**Finding the share of Ge replaced by Si that gives Ge (R-3) a chosen mean nearest-neighbour distance**

The question is at which share of Ge replaced by Si the mean nearest-neighbour distance of Ge (R-3) reaches 2.4227 Å, within 0.0050 Å. Calculations with LDA in CP2K are used to answer it. The accessible settings are limited to 0, 12.5, 50, 87.5 and 100 %.

The initial run is made at 50 % and gives 2.3680 Å. Since the value is too low and one run gives no trend, a further run follows at 87.5 %. It gives 2.3447 Å. Since the last step went the wrong way, 12.5 % is tried instead. It gives 2.4221 Å. With this value the target is reached within the tolerance. The search is complete.

Table 1 gathers the runs described in this section. Each row corresponds to one run, in the order performed.

```
share replaced (%)	mean nearest-neighbour distance (Å)
50	2.3680
87.5	2.3447
12.5	2.4221
```